The band gap of crystals of four elements and the search for a set value

Which of 10 crystals of four elements has a band gap of 0.57 eV, within 0.10 eV? We calculate the band gap with B3LYP in VASP 6.6.1, one candidate at a time. Geometry: relaxed with PBE before the calculations shown here. The mean atomic mass is already known for each candidate. The table lists it.

| candidate | mean atomic mass (u) |
|---|---|
| AlGaIn2N4 (P-42m) | 48 |
| Y2Sc3AlN6 (P3m1) | 35 |
| Na2TaNbO6 (P4mm) | 42 |
| Al4Ga4Sb5As3 (P3m1) | 76 |
| Al2BSb2As (P3m1) | 64 |
| KLaTi2O6 (Amm2) | 37 |
| Mg6BiSbAs2 (Fmm2) | 63 |
| HfTiSi2C4 (P3m1) | 41 |
| AlInCu2O4 (P-3m1) | 42 |
| LaTaSi2O8 (I-4m2) | 42 |

For crystals of four elements, a higher mean atomic mass mostly means a smaller band gap. We use this to choose the next candidate.

1. For LaTaSi2O8, the first candidate, the band gap is 4.78 eV.
2. Too high. We move to a higher mean atomic mass and pick Al4Ga4Sb5As3, whose mean atomic mass is 76 u. This gives 0.51 eV.

This crystal meets the target of 0.57 eV. The search ends after two runs.